### Locating the biaxial strain in the (010) plane at which Zn2SeS (Pmn2_1) attains a prescribed mean nearest-neighbour distance

For Zn2SeS (Pmn2_1), the aim is to find the biaxial strain in the (010) plane at which the mean nearest-neighbour distance comes to 2.3677 Å within 0.0009 Å. Calculations with r2SCAN, carried out in GPAW 26.7.0, settle the matter. Runs are possible at no settings other than -0.8, 0, +0.8 and +1.6 %, so the question can be answered only to within the spacing of this set.

A first calculation at 0 % yields 2.3556 Å. It is known that stretching a crystal usually moves its atoms apart. With the current value too low, this fixes the side on which the search must continue, and the run with +1.6 % returned 2.3678 Å. The result falls within the tolerance of the target, and the search is complete after two runs.